### Screening crystals that contain tellurium by minimum direct gap

Among 11 crystals that contain tellurium, we look for a minimum direct gap of 1.93 eV within 0.10 eV, running r2SCAN+D3(BJ) calculations in VASP for one candidate at a time. We relax the crystal structures with PBE before these calculations.

The table below lists the mean atomic mass of each candidate, which is already known.

| candidate | structure | mean atomic mass (u) |
|---|---|---|
| MgTe | wurtzite | 76 |
| BiSb3Te5Se | Cm | 129 |
| In4Te2SeS | Pm | 103 |
| Bi3SbTe5Se | Cm | 147 |
| Cd6HgTe7 | R3m | 126 |
| Mg2Cd2HgTe5 | P3m1 | 111 |
| CsKTeCl6 | F-43m | 57 |
| Li2Te | antifluorite | 47 |
| SrLi4TeC | R3m | 36 |
| La2ZnP2Te | P-6m2 | 89 |
| Mg6HgTe7 | R3m | 89 |

Earlier results for crystals that contain tellurium show that those with a higher mean atomic mass mostly have a smaller minimum direct gap, and this guides the choice. We start with Mg2Cd2HgTe5, which gives 0.62 eV. To bring the value up, we take MgTe, a crystal with a lower mean atomic mass of 76 u. The result is 3.05 eV. The last value lies above the target, so the next candidate needs a higher mean atomic mass. We choose In4Te2SeS (103 u), which gives 1.40 eV. We are below the target and move to a lower mean atomic mass: La2ZnP2Te, at 89 u, yields 1.90 eV. This crystal is the one the search looks for, so it ends here.